## Matching the lattice parameter b of FeC5O5 (C2/c) to a target value through the pressure

At which pressure does the lattice parameter b of FeC5O5 (C2/c) come to 6.4269 Å, within 0.0200 Å? This is determined with PET-MAD-S 1.6+D3(BJ) in UPET 0.3.1. No settings other than 0, 1, 2 and 3 GPa were considered in the runs.

The first calculation, at 0 GPa, results in 6.5836 Å. So far the value is too high. 1 GPa is tried next, since pressure usually shortens the lattice parameters. It gives 6.4161 Å. The target of 6.4269 Å is met at 1 GPa, with 6.4161 Å, after two runs.